We searched for the biaxial strain in its plane that brings the work function of VCl3 (single layer) to 5.831 eV within 0.004 eV, using PBE in Quantum ESPRESSO. The possible settings are -1.2, 0, +1.2 and +2.4 %, and no others.

The first run, at +1.2 %, gives 5.870 eV. This exceeds the target, but a single run cannot show the direction. At -1.2 %, the second run yields 5.822 eV. With the target between the values at -1.2 % and +1.2 %, a run at 0 % follows, giving 5.842 eV. No available setting reaches 5.831 eV within tolerance. It lies between the results for the neighbours -1.2 % and 0 %, of which -1.2 % is closer, with 5.822 eV. A straight line between them gives about -0.7 %.